We want to find the biaxial strain in the (0001) plane at which Ta2C (CdI2 type) has a maximum zone-centre phonon frequency without LO shift of 665.8 cm⁻¹, within 2.0 cm⁻¹. The runs are done with PBEsol in the unnamed code. Keep in mind that calculations are available only at -3.6, -2.4, -1.2 and 0 %, so the answer has to be one of these settings.

The first run, at -3.6 %, gives 711.4 cm⁻¹. Result of the first run, at an extreme setting: too high. Settings on one side are therefore excluded, and -2.4 % is run next. It gives 697.9 cm⁻¹.

Fitting a straight line to the last two results suggests +0.5 %. Rounding to the nearest available setting, we run 0 % and get 666.9 cm⁻¹. The result lies within the tolerance, and we are done.